The question here is at which uniaxial strain along x the pressure of Ti (hcp) reaches -2.7 GPa, within 0.2 GPa. We answer it with PBEsol calculations in the unnamed code. The available settings are limited to -2.5, -2, -1.5, -1, -0.5, +0.5, +1, +1.5, +2, +2.5 and +3 %.

Our first try is at +1 %, which gives -1.2 GPa. Our current value is too high, and stretching a crystal lowers the pressure in it. The search therefore moves to +2.5 %, which gives -2.8 GPa.

The result is close enough to the target, so we are done after two runs. By interpolation between the runs, the setting for exactly -2.7 GPa is close to +2.406 %.